## Finding the pressure at which ZnCdH2F2 (Cmmm) reaches a wanted lattice parameter c

We look for the pressure at which ZnCdH2F2 (Cmmm) has a lattice parameter c of 3.00 Å (to within 0.01 Å), using PBEsol in GPAW. Runs can be performed at 0, 5, 10 and 15 GPa, but not at any intermediate setting.

At 5 GPa, the first result is 3.07 Å. The result so far is too high. Since pressure usually shortens the lattice parameters, we move to 10 GPa, which gives 3.00 Å. The result falls within the tolerance, and no further runs are needed.